We set out to find which pressure gives ZrPbSeO2 (P4/mmm) a lattice parameter c of 5.358 Å, within 0.009 Å, by calculating with PBEsol in VASP. The choice is limited, as the calculations can be carried out only at 0, 2.5, 5 and 7.5 GPa.

The opening run is made at 7.5 GPa and returns 5.243 Å.

So far the value is too low. Since pressure usually shortens the lattice parameters, the next setting to try is 2.5 GPa, which gives 5.356 Å.

This falls within the tolerance of the target, and the search ends after two runs.